**The number of layers at which GaInSe2 (P-3m1) reaches a target minimum direct gap**

We ask at which number of layers the minimum direct gap of GaInSe2 (P-3m1) reaches 2.5 eV within 0.1 eV, and answer this with HSE06@PBE calculations in GPAW. The structures come from a prior relaxation with PBE+D3(BJ). We compute this quantity only at 1, 2, 3 and 4 layers.

At 4 layers, the calculation yields 1.3 eV.

Because the first run sits at an extreme setting and its value falls short of the target, every remaining candidate lies on one side. The next run uses 2 layers and yields 1.8 eV.

Since the step points in the right direction but is too small, the next run is at 1 layer. It yields 2.4 eV.

This result lies within the tolerance, and the search ends.